PBE calculations in the unnamed plane-wave code are used to find the strain along a shortest lattice vector under uniaxial stress that gives V2O5 (single layer) an electron affinity of 6.64 eV. A result within 0.01 eV counts as a match. No setting other than -1.5, 0, +1.5 and +3 % is open for a run.

Starting at 0 % gives a value of 6.68 eV. The result is too high. With only one point, the direction is unknown. A second run at -1.5 % gives 6.64 eV. The result meets the target within the tolerance. No further runs are needed.